Question: at which biaxial strain in the (0001) plane does the strain normal to the plane of Ga3SbAs2 (P3m1) reach 0.8 %, within 0.1 %? Calculations with PBE in VASP 6.6.1 answer it. The only available settings are -2, -1, +1 and +2 %.

A first run at -1 % yields 0.4 %. Because a crystal that is stretched in a plane usually gets thinner across it, a value that is too low points to -2 % as the next setting. It gives 0.9 %. The result is within tolerance, which ends the search after two runs. An interpolation between runs gives about -1.80 % for exactly 0.8 %.